Screening of crystals that contain aluminium for a target Debye temperature

It is to be found which of 13 crystals that contain aluminium reaches a Debye temperature of 366.9 K to within 20.0 K. For this, PBEsol calculations in VASP are run on one candidate at a time.

Each candidate is listed below with its mean atomic mass, which was known beforehand.

| candidate | structure | mean atomic mass (u) |
|---|---|---|
| ScAlO3 | cubic perovskite | 24.0 |
| Hf2Al3Pd | R-3m | 90.7 |
| Al3GaSb2AsP | Pm | 62.5 |
| MgTiAl2N4 | P-6m2 | 22.8 |
| Al4SbAs3 | I-42m | 56.8 |
| LiAlC2O6 | R-3 | 15.4 |
| ScAl2GaN4 | P-42m | 28.1 |
| AlIn4As5 | I-4m2 | 86.1 |
| AlPd | CsCl type | 66.7 |
| AlGaO3 | R3m | 28.9 |
| Al3As2N | Cmc2_1 | 40.8 |
| Al4As3P | P-43m | 45.5 |
| Al2CO | R3m | 20.5 |

Earlier results for crystals that contain aluminium show that those with a higher mean atomic mass mostly have a lower Debye temperature. This trend is used to guide the choice of candidates.

A first calculation was made for MgTiAl2N4, giving 735.6 K. That is too high, so the next candidate should have a higher mean atomic mass: AlPd, with a mean atomic mass of 66.7 u. It gives 371.9 K. The result matches the target, 366.9 K, and this crystal is accepted. The search is completed after two runs.